Exercise: find the biaxial strain in the (001) plane for which the mean nearest-neighbour distance of MnGeS2 (C2/m) equals 2.6316 Å to within 0.0006 Å. We use MACE-MPA-0, as implemented in MACE 0.3.16. The calculations are limited to the settings -1.5, -1, -0.5 and 0 %.

Step 1: run at -1 %. The value is 2.6273 Å. Physics helps here: stretching a crystal usually moves its atoms apart. The current value is too low. So we move to 0 %. Its result is 2.6357 Å. The linear estimate is -0.49 %. Of the available settings, -0.5 % is nearest. It yields 2.6316 Å. That is close enough to 2.6316 Å. No further run is needed.

All runs from this exercise are collected in the following table. The order is the order of calculation.

```
strain (%)  mean nearest-neighbour distance (Å)
-1                                       2.6273
0                                        2.6357
-0.5                                     2.6316
```